**GaInP2 (Cm): which share of In replaced by Al gave the formation energy we were after**

We wanted to find the share of In replaced by Al at which GaInP2 (Cm) had a formation energy of −0.34 eV/atom, give or take 0.01 eV/atom. For that we ran PET-MAD-S 1.6 in UPET 0.3.1. Only the settings 0, 33.3, 66.7 and 100 % are admissible for the calculations.

We opened with a run at 0 %. It returned −0.30 eV/atom.

That first run, at the outermost setting, gave a value that was too high. Nothing lay past it, so we went the other way to 33.3 %, and the result was −0.34 eV/atom.

So we had hit the target within the tolerance and stopped.